For LiBr (rock salt), we seek the pressure at which the shear modulus equals 43 GPa within 1 GPa, using PBE calculations in Quantum ESPRESSO. For reference, the available settings are 0, 5, 10 and 15 GPa, and no others.

The first run, at 0 GPa, gives 16 GPa. Since the first run already used the outermost setting and fell short, only one side of the range is left to try. With 10 GPa, the value comes out at 35 GPa. The last two points define a straight line that meets the target at about 14.2 GPa. At 15 GPa, the closest available setting, the value is 43 GPa. That is close enough to the target of 43 GPa, and the search stops here.